For BaO (rock salt), the goal is a mean nearest-neighbour distance of 2.9856 Å within 0.0300 Å, and the share of O replaced by Se that gives it is sought through PBEsol calculations in VASP 6.6.1. The available settings were limited to 0, 25, 50, 75 and 100 %.

The first run, at 50 %, gives 3.0725 Å. A second run at 75 % is needed, because the value is too high and one point alone does not show the direction. It gives 3.1857 Å.

The last two runs, joined by a straight line, point to about 31 %. The run is made at 25 %, the nearest available setting, with a result of 2.9320 Å. None of the settings meets the tolerance. The results for 25 % and 50 %, which are neighbours, lie on either side of 2.9856 Å. Closest is 25 % with 2.9320 Å, and linear interpolation between the two places the target near 35 %.